How the pressure is chosen to give SrBi2O6 (P-31m) a wanted band gap

For SrBi2O6 (P-31m), a band gap of 1.964 eV is wanted, with a tolerance of 0.010 eV. The pressure is changed from run to run, and the band gap is calculated each time with SCAN in GPAW 26.7.0. For the relaxation of the crystal structures, which was done before these calculations, r2SCAN had been used. It should be kept in mind that runs are possible at 0, 3, 6, 9 and 12 GPa and at no other settings.

A value of 1.777 eV is found in the first run, which is made at 0 GPa. A value that is too low was found at the first setting, which lies at the edge of the available range. All remaining candidates are on one side of it. 6 GPa is therefore chosen, and the result is 1.906 eV.

A linear estimate from the last two runs puts the target at about 8.7 GPa. Since the nearest setting that can be used is 9 GPa, the next run is made there. It gives 1.944 eV. Since the last step was in the right direction but too short, the next run is made at 12 GPa, further along. It gives 1.969 eV. The target is therefore met within the tolerance, and the search ends here after four runs.

A complete list of the runs, in the order in which they were made, is given below.

```
pressure (GPa),band gap (eV)
0,1.777
6,1.906
9,1.944
12,1.969
```